Worked example: a target Young's modulus among crystals of the CsCl type

Exercise: which of 13 crystals of the CsCl type has a Young's modulus of 44 GPa, within 8 GPa? The Young's modulus is calculated with PW91 in SIESTA 5.4.2, one candidate at a time.

Below, mean nearest-neighbour distance for each candidate, taken from earlier calculations.

```
candidate  mean nearest-neighbour distance (Å)
FeCo                                      2.47
LaAg                                      3.29
TiAu                                      2.83
LiMg                                      2.97
MgAg                                      2.88
ZnAg                                      2.74
LiHg                                      2.82
AlIr                                      2.62
MgAu                                      2.85
LiAg                                      2.73
ZrCu                                      2.82
CuPd                                      2.61
PdSi                                      2.67
```

Earlier results for crystals of the CsCl type show mean nearest-neighbour distance and Young's modulus mostly moving in opposite directions: a larger mean nearest-neighbour distance, a lower Young's modulus. The next candidate is chosen accordingly.

We start with LiHg: 70 GPa. Since the value is too high, MgAg follows, its mean nearest-neighbour distance being larger at 2.88 Å. It yields 80 GPa. The result for MgAg moved away from the target, against the rule of thumb, so mean nearest-neighbour distance is not all that counts. The search goes on. To bring the value down, we choose a larger mean nearest-neighbour distance. LiMg has 2.97 Å and gives 49 GPa. Its value matches 44 GPa within the tolerance, so this is the crystal looked for.